We wanted to find the pressure at which ReWTe4 (P-6m2) had a mean nearest-neighbour distance of 2.7096 Å, give or take 0.0010 Å. For that we ran rev-vdW-DF2 in VASP. Only the settings 0, 1.5, 3 and 4.5 GPa are admissible for the calculations.

We opened with a run at 0 GPa. It returned 2.7197 Å. Since pressure usually brings the atoms closer together, and our value was too high, we went to 1.5 GPa next. It came out at 2.7128 Å. That step went the right way but not far enough, so we went further, to 4.5 GPa. It gave 2.7024 Å. We drew a straight line through the last two points, which hit the target near 2.4 GPa. We ran at 3 GPa, the closest setting we had, and got 2.7071 Å. No available setting gave a result within the tolerance of the target. The two neighbours 1.5 GPa and 3 GPa straddled 2.7096 Å, and 3 GPa was the closer of them, with 2.7071 Å. A straight line through both results crossed the target near 2.3 GPa.